Which of 13 crystals that contain cadmium had an elastic constant C13 of 91 GPa, within 3 GPa? To find out, we calculated the elastic constant C13 of one candidate at a time, using LDA in VASP 6.6.1.

We began by looking up the volume per atom of each candidate, which earlier calculations had already provided. These values are collected here.

| candidate | volume per atom (Å³) |
|---|---|
| CdHgTeSe (P3m1) | 30.6 |
| CdAg (P4/mmm) | 17.5 |
| CdHgS2 (P-4m2) | 24.4 |
| MgCdPI (P3m1) | 29.3 |
| SrCdO2 (R-3m) | 14.2 |
| ZnCdTe2 (P-4m2) | 30.0 |
| CdO (P4_2/mnm) | 16.4 |
| MgZn2CdO4 (P4/mmm) | 10.3 |
| MgCdSeS (R3m) | 24.6 |
| BeCdSeS (P3m1) | 20.1 |
| Mg2ZnCdO4 (P3m1) | 12.5 |
| Cd2SeS (R3m) | 25.7 |
| Mg2CdHg2Te5 (I-4m2) | 33.1 |

Our choice was guided by earlier results for crystals that contain cadmium. In those, a larger volume per atom had mostly come with a lower elastic constant C13.

We began with BeCdSeS and obtained an elastic constant C13 of 47 GPa.

The last value was too low, so we looked for a smaller volume per atom. With 10.3 Å³, MgZn2CdO4 fit, and it gave 134 GPa.

The last two results defined a straight line, which met the target at a volume per atom of about 15.1 Å³. We chose SrCdO2 (14.2 Å³) as the closest match and obtained 90 GPa.

The value lay within the tolerance, so this crystal was the one, and the search was complete after three runs.